### Crystals that contain zirconium and the search for a wanted maximum zone-centre phonon frequency without LO shift

Which of 9 crystals that contain zirconium has a maximum zone-centre phonon frequency without LO shift of 257.41 cm⁻¹, within 20.00 cm⁻¹? We calculate the maximum zone-centre phonon frequency without LO shift with r2SCAN in the unnamed code, one candidate at a time.

The table below gives the known mean atomic mass of each candidate.

| candidate | structure | mean atomic mass (u) |
|---|---|---|
| ZrTiO4 | I-4m2 | 34 |
| ZrGeO4 | Pmn2_1 | 38 |
| ZrHf2TiN4 | I-4m2 | 69 |
| Zr2Fe | I4/mcm | 79 |
| ZrO2 | rutile | 41 |
| Mg2ZrHfO6 | P4/mmm | 41 |
| ZrOs | CsCl type | 141 |
| Zr2RuN | P6_3/mmc | 74 |
| ZrHfPb2O6 | P4/mmm | 78 |

The choice of the next candidate follows a trend seen in earlier results for crystals that contain zirconium: a higher mean atomic mass mostly comes with a lower maximum zone-centre phonon frequency without LO shift. The first candidate is ZrOs, and its maximum zone-centre phonon frequency without LO shift comes out as 183.98 cm⁻¹. We are below the target and move to Zr2Fe, whose mean atomic mass of 79 u is lower. This gives 252.53 cm⁻¹. The crystal therefore satisfies the condition, and the search stops here.